Control of the density of Sr2ZrRuO6 (I4/m) by pressure

Calculations with SevenNet-0 in SevenNet were used to find the pressure at which Sr2ZrRuO6 (I4/m) has a density of 5.77 g/cm³, within 0.01 g/cm³. Calculations are available only at 0, 1.5, 3 and 4.5 GPa.

At 0 GPa, the first calculation gave 5.72 g/cm³. So far the result is too low. It is known that pressure raises the density. The search therefore moves to 1.5 GPa. There the value is 5.77 g/cm³. This lies within the tolerance of the target value. No further runs are needed.